A sequence of runs with PBEsol in Quantum ESPRESSO is carried out to identify the strain along a shortest lattice vector under uniaxial stress at which the ionisation energy of ZrHf2Se2S4 (single layer) equals 6.060 eV within 0.006 eV. The settings considered here are restricted to 0, +0.8, +1.6 and +3.2 %.

Starting at 0 %, the calculation gives 5.948 eV. The first calculation used the setting at one end of the range and gave a value below the target. The search was accordingly restricted to the remaining side, where +0.8 % yielded 6.007 eV.

A linear estimate from the last two runs places the target near +1.52 %. The closest setting available is +1.6 %, and it yields 6.062 eV. This lies within the tolerance, and the search was concluded after three runs.